Finding a target formation energy among crystals that contain boron

The task: among 12 crystals that contain boron, find one with a formation energy of -0.758 eV/atom, within 0.050 eV/atom. Each candidate is calculated in turn with PBE+D3(BJ) in VASP. The volume per atom of every candidate is known from earlier calculations. Here they are.

| candidate | volume per atom (Å³) |
|---|---|
| GaB3As2N2 (Cm) | 12.924 |
| In3B5Sb8 (P3m1) | 21.198 |
| AlB6PN6 (Fmm2) | 10.621 |
| AlB7P8 (Fmm2) | 16.095 |
| Al2B4SbN5 (P-3m1) | 12.230 |
| Al2B4AsN5 (P-3m1) | 11.518 |
| Sc3Al2B3N8 (Pmm2) | 12.098 |
| AlB6N7 (Fmm2) | 9.422 |
| B4As2PN (Pmm2) | 14.755 |
| ScBP2 (P3m1) | 14.000 |
| Al2B2Sb3P (P-6m2) | 20.174 |
| AlB2P3 (P3m1) | 15.258 |

The choice is guided by earlier results. In crystals that contain boron, a larger volume per atom mostly comes with a higher formation energy.

The first candidate is In3B5Sb8. Its formation energy comes out at 0.435 eV/atom.

The value is above the target. Next is GaB3As2N2, with a smaller volume per atom of 12.924 Å³. It gives -0.176 eV/atom.

Above target, so the search turns to a smaller volume per atom. AlB6N7 has 9.422 Å³ and gives -1.150 eV/atom.

The linear estimate is a volume per atom of about 10.831 Å³. Nearest among the rest is AlB6PN6, with 10.621 Å³. Its result is -0.795 eV/atom.

That is close enough to -0.758 eV/atom. The search ends after four runs.